Finding the share of Nb replaced by V that gives TaNb3O8 (C2/m) a chosen lattice parameter a

The question now is at which share of Nb replaced by V the lattice parameter a of TaNb3O8 (C2/m) reaches 9.71 Å, to within 0.02 Å. I answer it with CHGNet 0.3.0 calculations in the chgnet package. The runs I have available cover 0, 33.3, 66.7 and 100 % and nothing in between.

To start, I take 33.3 % and get 9.62 Å. The result lies below the target, and a second run is needed to find the direction. At 0 % it comes out at 9.71 Å. That is within the tolerance, so I stop here.